# Minimum direct gap of Na2S (antifluorite) as a function of biaxial strain in the (001) plane

The task is to determine the biaxial strain in the (001) plane at which the minimum direct gap of Na2S (antifluorite) reaches 2.471 eV, within 0.010 eV. This is addressed by calculations with PBEsol in Quantum ESPRESSO 7.5. Calculations are available only at the following settings: -2, -1, 0, +1 and +2 %.

The first run, at 0 %, gives 2.431 eV.

Since the result falls short of the target and the direction is not yet known, a further run is made at -1 %, giving 2.466 eV.

This is within tolerance. The setting -1 %, giving 2.466 eV, is therefore accepted after two runs.